## Finding a chosen minimum direct gap among crystals of space group Cm

Using SIESTA with PBE, the minimum direct gap is calculated for one of 11 crystals of space group Cm after another, until one comes within 0.1 eV of 1.4 eV. All calculations start from structures that had already been relaxed with PBEsol. For every candidate, the mean atomic mass is known in advance. Here it is:

\begin{tabular}{lr}
\hline
candidate & mean atomic mass (u) \\
\hline
GaInP2 & 61.62 \\
YSc2AlO6 & 30.18 \\
Ge4Te2SeS & 82.09 \\
YInN2 & 57.94 \\
Mg2Zn3CdO6 & 37.76 \\
AlGaIn2As4 & 78.25 \\
Si5GeC6 & 23.76 \\
Si5SnC6 & 27.60 \\
Mg4TeSe3 & 57.72 \\
Al2SiGeO7 & 24.24 \\
Si5PbC6 & 34.97 \\
\hline
\end{tabular}

As a guide, earlier results show that crystals of space group Cm with a higher mean atomic mass mostly have a smaller minimum direct gap.

1. The search starts with Al2SiGeO7, which gives 3.6 eV.
2. To bring the value down, a crystal with a higher mean atomic mass is needed. GaInP2, with a mean atomic mass of 61.62 u, gives 1.2 eV.
3. A linear estimate from the last two results points to a mean atomic mass of about 58.50 u. YInN2, at 57.94 u, is the nearest of those left, and its result is 1.4 eV.

That matches 1.4 eV within the tolerance, so this crystal is the one sought, found after three runs.